Among 12 crystals that contain aluminium, I searched for one whose minimum direct gap equals 4.748 eV to within 0.100 eV, using PBEsol calculations in VASP, one candidate at a time. The following table lists the mean atomic mass of each candidate, which was known before the search.

| candidate | mean atomic mass (u) |
|---|---|
| GaAl3N4 (Pm) | 25.8 |
| Sc4AlGaIn2N8 (Cm) | 38.6 |
| AlGaO3 (R-3c) | 28.9 |
| Al2InN3 (C2/m) | 35.1 |
| Y2AlGaN4 (Cm) | 41.3 |
| AlInSbAs (Pmm2) | 84.6 |
| YScAl2N4 (R3m) | 30.5 |
| MgZnAl4S8 (F-43m) | 32.4 |
| YAl4N5 (I4/m) | 26.7 |
| Al2In3As2P3 (Imm2) | 64.1 |
| CaMgAl4O8 (F-43m) | 21.5 |
| ScAlGa2O6 (R-3) | 30.7 |

In earlier results for crystals that contain aluminium, the ones whose mean atomic mass is higher mostly have a minimum direct gap that is smaller. This trend, which I apply only within crystals that contain aluminium, guided the choice.

The first candidate is Y2AlGaN4, whose minimum direct gap comes out as 1.373 eV. The value is below the target. Moving to a lower mean atomic mass, I calculated CaMgAl4O8, whose mean atomic mass is 21.5 u, and found 4.689 eV. The search therefore ends here, with this crystal as the one sought.